The task is to find the biaxial strain in the (111) plane at which BeTe (zinc blende) has a mean nearest-neighbour distance of 2.4382 Å, within 0.0001 Å. The calculations are carried out with HSE06 in the unnamed code. The set of available settings is limited to -0.8, 0, +0.8 and +1.6 %.

Starting at 0 %, we obtain 2.4378 Å. Our value is too low. It is known that stretching a crystal usually moves its atoms apart, so the search continues with +1.6 %. This gives 2.4388 Å. From a straight line through the two most recent points, the target lies near +0.64 %. At +0.8 %, the nearest available setting, the result is 2.4385 Å. Neither 0 % nor +0.8 % gives a result within the tolerance, even though the target of 2.4382 Å lies between them and they are adjacent settings. The closest result is that of +0.8 %, namely 2.4385 Å, and a linear estimate places the target at about +0.46 %.